Which biaxial strain in the (0001) plane gives CuS (P6_3mc) a density of 4.66 g/cm³, within 0.01 g/cm³? Runs with PBEsol in the unnamed plane-wave code settle it. Calculations are limited to the settings -2.4, -1.2, 0, +1.2 and +2.4 %.

The run at +2.4 % comes first and returns 4.62 g/cm³. The value so far is too low. Since stretching a crystal usually lowers its density, the next setting is 0 %, which gives 4.72 g/cm³. A straight line through the last two runs reaches the target near +1.4 %. The nearest available setting is +1.2 %, which gives 4.67 g/cm³. That meets the target 4.66 g/cm³ within the tolerance. Search complete after three runs.